**Search for the thickness of a film with (10-10) faces that gives MnNiTe2 (P-3m1) a target net spin moment per atom**

The search concerns MnNiTe2 (P-3m1): which thickness of a film with (10-10) faces gives a net spin moment per atom of 0.854 μB, within 0.005 μB? It is carried out with WC in SIESTA 5.4.2. Prior to these calculations, all structures had been relaxed with PBE. The available settings are limited to 3.5, 7, 10.5 and 14.1 Å.

The search begins at 7 Å, which gives 0.875 μB. This lies above the target. For a second point, the run at 14.1 Å gives 0.851 μB. The target is reached within the tolerance, and the search is stopped.